Searching crystals that contain germanium for a target volume per atom

This search goes through 13 crystals that contain germanium looking for a volume per atom of 10.7 Å³, within 0.8 Å³. We run r2SCAN in VASP 6.6.1 on one candidate at a time. The mean atomic mass is already known for every candidate and is listed below.

| candidate | mean atomic mass (u) |
|---|---|
| GeBi2Te3Se (Imm2) | 136.05 |
| Cs2GeCl6 (Fm-3m) | 61.24 |
| Cu4Hg2GeSnSe8 (Amm2) | 92.40 |
| SiGe2SnO8 (Pmm2) | 35.00 |
| Si7Ge (Pmm2) | 33.65 |
| ZrTi2TaSi6Ge2 (C2) | 56.81 |
| SiGeSn2O8 (Cmm2) | 38.84 |
| Si3GeO8 (P-4) | 23.74 |
| GeO2 (Pbca) | 34.88 |
| PtGeSb2TeSe4 (Cm) | 106.08 |
| AlCo2Ge2 (P-3m1) | 58.02 |
| MgZn3Si2Ge2N8 (P1) | 33.37 |
| Ge7Te6Se (R3) | 96.64 |

In earlier results for crystals that contain germanium, those with a higher mean atomic mass have tended to show a larger volume per atom, and we use that to choose the next candidate. We began with AlCo2Ge2, whose volume per atom comes out at 13.2 Å³. Too high. Going to a lower mean atomic mass, we tried SiGeSn2O8 (38.84 u) and got 10.3 Å³. This crystal meets the target of 10.7 Å³, which completes the search.